I searched for the pressure that gave ZnCu2PbSe4 (I-4) a lattice parameter c of 11.4437 Å within 0.0200 Å, calculating each setting with PET-OMat-S in UPET 0.3.1. I was limited to runs at 0, 2, 4 and 6 GPa, so no intermediate settings were tried.

At 0 GPa, the first result was 11.5967 Å.

Since pressure usually shortens the lattice parameters and the current value was too high, the next run went to 2 GPa. That run gave 11.4476 Å. With that run inside the tolerance, the search was complete after two runs.